Finding a crystal with a given effective electron mass among crystals of 5 elements

We now ask which of 12 crystals of 5 elements has an effective electron mass of 0.698 mₑ, within 0.070 mₑ, calculating the effective electron mass for one candidate at a time with PBEsol in Quantum ESPRESSO.

Each candidate's band gap is already available from earlier calculations, and the table below sets these values out.

```
candidate,band gap (eV)
Al4In6SbAs8P (P1),0.38
BaScBO3F2 (P-62c),5.10
ScAlGaBiO6 (R3),2.93
BaWMoPbO8 (I-4),3.43
Sc6Al3Ga2BN12 (P31m),2.28
CsKInAgCl6 (F-43m),0.76
Li3Mg2AgC4O12 (P1),2.98
CsRbNaYCl6 (F-43m),5.06
CsKNaAlH6 (F-43m),2.11
NaCaHfNbO6 (F-43m),2.55
In4Si2GeSnO14 (Cm),2.18
YAl2Ga4InN8 (Pm),1.45
```

Since earlier results for crystals of 5 elements mostly pair a larger band gap with a larger effective electron mass, we can use the band gap to steer the search among these candidates.

1. For the first candidate, Li3Mg2AgC4O12, the effective electron mass comes to 1.345 mₑ.
2. Since the result is too high, YAl2Ga4InN8 comes next. Its band gap of 1.45 eV is smaller. The calculation gives 0.192 mₑ.
3. The straight line through the two most recent results reaches the target at a band gap of about 2.12 eV. Choosing the nearest remaining crystal, CsKNaAlH6 with 2.11 eV, we find 0.385 mₑ.
4. To raise the result, a candidate with a larger band gap is selected: ScAlGaBiO6 (2.93 eV), giving 0.700 mₑ.

This crystal thus meets the target of 0.698 mₑ within the tolerance, and the search is complete after four runs.